## A crystal of specified volume per atom from crystals of space group I4/mmm

The 10 crystals of space group I4/mmm are searched for a volume per atom of 28.1 Å³, within 0.4 Å³, by calculating one candidate at a time with PBE+D3 in CP2K 2026.2. The mean atomic mass of each candidate is already known:

```
candidate  mean atomic mass (u)
Bi4P                      173.4
BaAg2Se2                  102.2
Al2Ga                      41.2
Sr4P2O                     61.2
BaAl4                      49.1
Ca5S4O                     34.5
CaN2                       22.7
In                        114.8
BaCu2Se2                   84.5
Ag2Te                     114.4
```

In earlier results for crystals of space group I4/mmm, the volume per atom is mostly larger where the mean atomic mass is higher. Candidates are chosen accordingly.

For In, the first candidate, the volume per atom is 26.7 Å³.

To bring the value up, Bi4P with a higher mean atomic mass (173.4 u) is calculated next: 28.1 Å³.

With the result inside the tolerance of the target, this crystal is the one sought. The search took two runs.